**How we picked a crystal by its Fermi velocity from crystals that contain palladium**

The search ran over 17 crystals that contain palladium, looking for a Fermi velocity of 9.85 ×10⁵ m/s within 0.30 ×10⁵ m/s. Candidates were calculated one after another with LDA in VASP 6.6.1. We did not relax the structures in these runs. That had been done beforehand with PBE. What we knew going in was the mean atomic mass of each candidate, shown below.

| candidate | structure | mean atomic mass (u) |
|---|---|---|
| ZnPd | P4/mmm | 86 |
| MnCoNiPd | Pmm2 | 70 |
| MnFeCoPd | P4mm | 69 |
| CoPdRu2 | P4/mmm | 92 |
| FeCoPd2 | P4/mmm | 82 |
| MnCoNiPd | Pmmm | 70 |
| Ag3Pd | I4/mmm | 108 |
| TaPd3 | I4/mmm | 125 |
| Fe2CoPd | I4/mmm | 69 |
| InCuPd | P3m1 | 95 |
| CoNi2Pd | F-43m | 71 |
| Pd2TeSe | P-6m2 | 105 |
| Fe2CoPd | P4/mmm | 69 |
| MnCoCuPd | Pmm2 | 71 |
| ZnNiAgPd | Cm | 85 |
| MnFeNiPd | Pmmm | 69 |
| PdSi | P4/nmm | 67 |

We relied on a trend from earlier results for crystals that contain palladium: a higher mean atomic mass mostly came with a higher Fermi velocity. The first candidate was MnFeNiPd, and its Fermi velocity came out as 2.66 ×10⁵ m/s. The value was too low. Next came Ag3Pd, a crystal with a higher mean atomic mass (108 u), and it gave 9.86 ×10⁵ m/s. That result met the target, and we were done after two runs.